Which of 12 crystals of space group Pmn2_1 has a formation energy of -0.44 eV/atom, within 0.03 eV/atom? We calculate the formation energy one candidate at a time with PBE+D3(BJ) in VASP.

Here is the mean nearest-neighbour distance of each candidate, as found in earlier calculations.

| candidate | mean nearest-neighbour distance (Å) |
|---|---|
| Sb4Se5S | 2.656 |
| Nb2TeS3 | 2.511 |
| GaAlN2 | 1.902 |
| CuSbBr2F2 | 2.227 |
| WS2 | 2.413 |
| NaSbTeSe | 2.780 |
| WSe2 | 2.548 |
| VInSe4 | 2.512 |
| WMoTeS3 | 2.452 |
| NbWTe4 | 2.758 |
| InAuAsCl | 2.506 |
| CoCuSb6 | 2.625 |

In earlier results for crystals of space group Pmn2_1, mean nearest-neighbour distance and formation energy mostly rise together: a larger mean nearest-neighbour distance tends to mean a higher formation energy.

The search begins with WMoTeS3, which gives -0.75 eV/atom.

Too low. We move to Sb4Se5S, whose mean nearest-neighbour distance is larger at 2.656 Å, and get -0.28 eV/atom.

A linear estimate from the last two results points to a mean nearest-neighbour distance near 2.587 Å. Among those left, CoCuSb6 is closest with 2.625 Å, and its result is 0.03 eV/atom.

With CoCuSb6, the result went the wrong way, so the mean nearest-neighbour distance clearly is not the whole story. We keep searching. With the result above the target, the next choice is Nb2TeS3, which has a smaller mean nearest-neighbour distance of 2.511 Å. Its result is -0.98 eV/atom.

A straight line through the last two results puts the target at a mean nearest-neighbour distance of about 2.572 Å. Of the crystals left, WSe2 comes nearest, at 2.548 Å, and gives -0.45 eV/atom.

This crystal is the one we were looking for, and the search stops here.